**The volume per atom of HgTe (zinc blende) as a function of biaxial strain in the (001) plane**

Using PBEsol in GPAW 26.7.0, we looked for the biaxial strain in the (001) plane at which the volume per atom of HgTe (zinc blende) comes to 33.38 Å³, allowing a deviation of 0.05 Å³. The available runs are restricted to -4.5, -3, -1.5 and 0 %, and intermediate settings were not computed.

The search began at 0 %, where the value is 34.48 Å³. So far the result is too high. Because stretching a crystal usually gives it more volume, the search continued with -3 % and obtained 33.78 Å³. By a linear estimate from the last two results the target lies near -4.7 %, so the next run was at -4.5 %, the closest available, giving 33.38 Å³. The target, 33.38 Å³, is thus reached within the tolerance after three runs, and the search ends.